### Matching a target defect formation energy within a set of point defects in crystals that contain tellurium

This search examines 14 point defects in crystals that contain tellurium for a defect formation energy of -0.821 eV, with a tolerance of 0.100 eV. Each candidate is calculated individually with rev-vdW-DF2, using Quantum ESPRESSO 7.5.

The maximum shift of a host atom of each candidate is known from earlier calculations and is listed below.

| candidate | crystal structure | defect | max. shift of a host atom (Å) |
|---|---|---|---|
| Ge2As2Te5 | P-3m1 | Ge vacancy, cell of 35 atoms | 0.36 |
| TiWTe2Se2 | P-6m2 | Se-on-Te antisite, cell of 24 atoms | 0.05 |
| WMoTe2Se2 | P-6m2 | Mo-on-W antisite, cell of 24 atoms | 0.01 |
| WMo3Te8 | P-6m2 | Te vacancy (site 4 of 4), cell of 35 atoms | 0.27 |
| Ge2SnTe2Se | P3m1 | Ge vacancy (next to 3 Se and 3 Te), cell of 23 atoms | 0.51 |
| GeBi3SbTe7 | P3m1 | Sb-on-Bi antisite (site 3 of 3), cell of 36 atoms | 0.07 |
| WMoTeSe3 | P3m1 | Se-on-Te antisite (next to 3 W), cell of 36 atoms | 0.05 |
| Sc2SnTe4 | R-3m | Sn vacancy, cell of 27 atoms | 0.11 |
| Mo2TeSe3 | P3m1 | Se-on-Te antisite, cell of 24 atoms | 0.03 |
| W3MoTe4Se4 | P3m1 | Te vacancy (site 4 of 4), cell of 35 atoms | 0.03 |
| Pt5TeSe8S | P3m1 | Pt vacancy (site 2 of 5), cell of 44 atoms | 0.16 |
| WMo3Te2Se6 | P3m1 | Te-on-Se antisite (site 3 of 6), cell of 36 atoms | 0.10 |
| Mo2TeSeS2 | P3m1 | S vacancy (site 4 of 4), cell of 35 atoms | 0.13 |
| TiMoTe2Se2 | P-6m2 | Te vacancy, cell of 23 atoms | 0.60 |

For point defects in crystals that contain tellurium, earlier results indicate that the defect formation energy is mostly higher where the maximum shift of a host atom is larger. This trend is used to choose the next candidate. The Ge vacancy in Ge2SnTe2Se is calculated first. Its defect formation energy is 0.742 eV. As the result exceeds the target, the next candidate should have a smaller maximum shift of a host atom. The Te vacancy in WMo3Te8, at 0.27 Å, is chosen and yields 2.770 eV. The value obtained for the Te vacancy in WMo3Te8 runs counter to the rule of thumb and lies further from the target. Other influences besides the maximum shift of a host atom are thus at work, and the search goes on. Since the result is too high, the search moves to a smaller maximum shift of a host atom. The candidate the Se-on-Te antisite in Mo2TeSe3, whose maximum shift of a host atom is 0.03 Å, gives -0.864 eV. This result matches the target within the tolerance, so the crystal is the one being looked for. The search required three runs.